**NaAuC2N2 (R-3): finding the biaxial strain in the (0001) plane that gives the wanted volume per atom**

Using r2SCAN in VASP, I searched for the biaxial strain in the (0001) plane at which NaAuC2N2 (R-3) has a volume per atom of 16.94 Å³, to within 0.03 Å³. The available runs cover -1, -0.5, 0, +0.5 and +1 % and nothing in between.

The first run, at 0 %, gives 17.20 Å³. With the value too high, I used what is known from physics: stretching a crystal usually gives it more volume. That pointed me to -0.5 %, and the run gave 17.07 Å³. By a linear estimate from the last two runs, the target lies near -1.00 %. I run the closest available setting, -1 %, and get 16.93 Å³. That is within the tolerance, so I ended the search here after three runs.